To find the strain along [1-100] under uniaxial stress that brings the volume per atom of TiMoN2 (P-6m2) to 9.699 Å³ (within 0.010 Å³), I ran a series of PBE calculations in GPAW. The only settings I can do runs at are -2.4, -1.2, 0, +1.2 and +2.4 %.

At 0 % the first calculation gives 9.804 Å³. The current value is too high. I went to -2.4 % because stretching a crystal usually gives it more volume, and that run returned 9.697 Å³. Since this is within the tolerance, I ended the search here. I'd expect exactly 9.699 Å³ at around -2.36 %, interpolating between the runs.